### Target work function in films that contain rubidium

The work function of 11 films that contain rubidium is calculated one by one with PBEsol (unnamed code) until one reaches 5.2 eV within 0.1 eV.

Mean nearest-neighbour distance for each candidate, from earlier calculations:

```
candidate,crystal structure,film,mean nearest-neighbour distance (Å)
RbFe2Bi2(101),I4/mmm,7.0 Å,2.7096
RbKSbCl6(111),–,"12 Å, K at the surface",2.7046
RbNaSbCl6(111),–,"12 Å, Na at the surface",2.6538
Rb4K11Ba6Sb9(100),–,"9 Å, Rb at the surface",3.5032
RbFeCl3(10-10),P6_3/mmc,12.2 Å,2.6137
Rb2AgPdF6(100),I4/mmm,12.2 Å,2.1981
RbIn2Au4(101),I4/mcm,15.1 Å,2.8259
RbCd4As3(11-20),R-3m,6.7 Å,2.7599
Rb2OsBr6(111),Fm-3m,11.9 Å,2.7182
Rb2SbCl6(111),Fm-3m,5.8 Å,2.7039
RbCuBr3(010),Pbcn,12.2 Å,2.6421
```

Among films that contain rubidium, those with a larger mean nearest-neighbour distance have mostly had a smaller work function in earlier results, so the search uses mean nearest-neighbour distance as a guide. First candidate: Rb4K11Ba6Sb9(100). Work function: 2.4 eV. This is too low, so the next candidate has a smaller mean nearest-neighbour distance: Rb2OsBr6(111), with 2.7182 Å. It gives 5.0 eV. Estimate by straight line: mean nearest-neighbour distance ≈ 2.6578 Å. Next RbNaSbCl6(111) (2.6538 Å): 5.9 eV. Above target. The next candidate, RbFe2Bi2(101), has a larger mean nearest-neighbour distance of 2.7096 Å and returns 3.1 eV. To bring the result up, Rb2SbCl6(111) is calculated next, with a smaller mean nearest-neighbour distance of 2.7039 Å. It gives 5.2 eV. Accepted as the crystal looked for. Total: five runs.